The question was at which share of Al replaced by Ga the lattice parameter a of Al (fcc) reaches 4.10 Å, to within 0.01 Å. I've tried to answer it with r2SCAN calculations in GPAW. We can run at 0, 12.5, 75 and 100 %, but not at anything in between or beyond those.

The first run, at 12.5 %, gave 4.01 Å.

This falls short of the target. With only one point it is unclear in which direction to move, so the next run was at 0 %, which gave 3.99 Å.

Drawing a straight line through the last two results gives about 69 % for the target. The closest setting I could use was 75 %, and there the result was 4.10 Å.

That falls within the tolerance, so no further runs were needed.